Calculations with VASP, using r2SCAN, are employed to determine the pressure at which the mean nearest-neighbour distance of La2SnS2N2 (P-6m2) equals 2.5026 Å to within 0.0020 Å. Calculations are, however, available only at 0, 1, 2 and 3 GPa, so the answer must be drawn from these settings alone.

The first run, at 0 GPa, gives 2.5090 Å.

Because pressure usually brings the atoms closer together, a value that is too high indicates which side of the range to explore. The next run, at 1 GPa, yields 2.4987 Å. Between the neighbouring settings 0 GPa and 1 GPa the result passes through the target of 2.5026 Å, but neither setting brings it within the tolerance. The nearest result is that of 1 GPa, namely 2.4987 Å. Interpolating linearly, the target would be reached at approximately 0.6 GPa.